# Finding the share of Cu replaced by Fe that gives PdCu3N (Pm-3m) a chosen net spin moment per atom

This section determines the share of Cu replaced by Fe that brings the net spin moment per atom of PdCu3N (Pm-3m) to 1.54 μB within 0.06 μB. The calculations use PBE in VASP. Our calculations admit no settings other than 33.3, 66.7, 83.3 and 100 %.

We begin at 83.3 % and obtain 1.37 μB. Too low a value and only one run leave the direction open. A second calculation at 100 % returns 1.65 μB. The target 1.54 μB falls between the results for 83.3 % and 100 %, which neighbour each other among the settings. Since neither result lies within the tolerance, the search ends with 100 % as the closest setting, at 1.65 μB. A straight line between the two results reaches the target near 93 %.